# Finding the biaxial strain in the (0001) plane that gives SiGe9 (R3m) a set minimum direct gap

The aim is to find the biaxial strain in the (0001) plane that gives SiGe9 (R3m) a minimum direct gap of 0.247 eV, to within 0.007 eV. We run calculations with PBEsol in Quantum ESPRESSO 7.5 to find it. Only the following settings are possible for the runs: -1.5, -1, -0.5 and 0 %.

At 0 %, the first run gives 0.147 eV. The search started at one end of the range, and the result was too low. That leaves only the settings on one side. I chose -0.5 % for the next run. The result was 0.195 eV. From the last two runs, a straight line puts the target near -1.04 %. We use -1 %, which is nearest. This gives 0.243 eV. So the target of 0.247 eV is met within the tolerance. It took three runs.